Ta3Nb3Ru2C4 (P-3m1): strain along [1-100] under uniaxial stress required for a given uniaxial stress

This report covers a search for the strain along [1-100] under uniaxial stress that gives Ta3Nb3Ru2C4 (P-3m1) a uniaxial stress of -6.91 GPa within 0.70 GPa, based on PBE calculations in VASP 6.6.1. The search is confined to -2, -1, +1 and +2 %, since runs are possible at these settings only.

Run 1 at +1 %: 3.47 GPa. Status: the value is too high. It is known that more stretching needs more tensile stress. Setting -1 % lies on the side this indicates, and its result is -3.50 GPa.

A straight line through the last two runs reaches the target at about -2.0 %. The nearest available setting, -2 %, gives -7.08 GPa. That meets the target of -6.91 GPa within the set tolerance, so no further runs are needed.

The runs described above are listed below in the order in which they were carried out.

```
strain (%)  uniaxial stress (GPa)
1                            3.47
-1                          -3.50
-2                          -7.08
```